The task was to find, by calculation with LDA in SIESTA, the strain along [110] under uniaxial stress at which ZrO2 (P4_2/nmc) has a volume per atom of 10.983 Å³ within 0.010 Å³. Keep in mind that we can run it at 0, +1, +2 and +3 %, and at no other setting.

The first run was at +1 %, with a result of 10.916 Å³.

Up to now the value is too low. It is known that stretching a crystal usually gives it more volume. Following that, the search moves on to +2 %, where the result is 10.988 Å³. This result is close enough to 10.983 Å³, so no further runs are needed. The search took two runs in total.